Among 14 crystals of four elements, the one with an effective electron mass of 0.524 mₑ, within 0.030 mₑ, is sought. The effective electron mass is calculated for one candidate at a time with PBE in SIESTA. The structures used here were obtained from a previous relaxation with LDA.

The candidates are listed below together with their minimum direct gap, taken from earlier calculations.

```
candidate    structure  minimum direct gap (eV)
LaSc2BiO6        P-3m1                     2.24
Ba4Zr3HfO12      Im-3m                     3.32
Ga2In2N3F3          R3                     0.95
LuYTa2O8            P2                     4.39
YScInN3           C2/m                     1.02
K5AuSbP         P6_3mc                     0.90
AlGa4As3P2         R3m                     1.20
Sc2AlGaO6        P-6m2                     3.59
ZrSnPb2O6          R3m                     3.01
ZrHfNi2Sn2         R3m                     0.96
Cs2CdSe2O6        R-3m                     4.18
ScZnAlO4           R3m                     3.57
LaLuSc2O6        P-3m1                     3.13
NaLaSn2O6         Pmm2                     2.24
```

Candidates were chosen with reference to earlier results for crystals of four elements, which show that a larger minimum direct gap mostly goes with a larger effective electron mass. The first candidate is LaLuSc2O6, for which an effective electron mass of 0.916 mₑ is obtained. With the result above the target, LaSc2BiO6 is selected next for its smaller minimum direct gap of 2.24 eV. This yields 0.526 mₑ. As this value lies within the tolerance of the target, the search among the crystals was concluded with this candidate.